# Finding the biaxial strain in the (010) plane that gives ZrHfO4 (P2_1/m) the wanted volume per atom

For ZrHfO4 (P2_1/m), the volume per atom is to be brought to 11.068 Å³, within 0.010 Å³, by varying the biaxial strain in the (010) plane. Calculations with PET-MAD-S 1.6 in UPET supply the values. Calculations are available only at -1.5, -1, -0.5 and 0 %.

The first run, at 0 %, gives 11.202 Å³. So far the result is too high. It is known that stretching a crystal usually gives it more volume. The search therefore moves to −1 %, which gives 11.062 Å³. The target was 11.068 Å³. This result is within the tolerance, so no further run is needed. For exactly 11.068 Å³, interpolation between the runs suggests a setting of about −0.957 %.